Target lattice parameter c for NiCu (WC type) and the pressure that yields it

This entry searches for the pressure at which NiCu (WC type) has a lattice parameter c of 4.141 Å, within 0.004 Å. All runs use MACE-MPA-0 in MACE. Runs are available only at 0, 2.5, 5 and 7.5 GPa.

First run: 0 GPa, giving 4.163 Å. The value is too high, and pressure usually shortens the lattice parameters. So 5 GPa comes next. It gives 4.115 Å.

A straight line through the last two runs reaches the target at about 2.3 GPa. The nearest setting available is 2.5 GPa. It gives 4.138 Å. That is close enough to 4.141 Å. Search done after three runs.